Calculations with CHGNet 0.3.0 in the chgnet package are used to find the biaxial strain in the (010) plane at which GeSnO4 (Cmmm) has a volume per atom of 10.91 Å³. A deviation of up to 0.05 Å³ is accepted. Only -3, -1.5, 0, +1.5 and +3 % are possible as settings for the runs.

The first setting is 0 %, and it gives 11.17 Å³. The current result is too high, and stretching a crystal usually gives it more volume. The search therefore continues with -3 %, which gives 10.65 Å³. A linear estimate from the last two runs points to about -1.5 %. The closest setting on offer is -1.5 %. It gives 10.90 Å³. This is within the tolerance. The search is complete.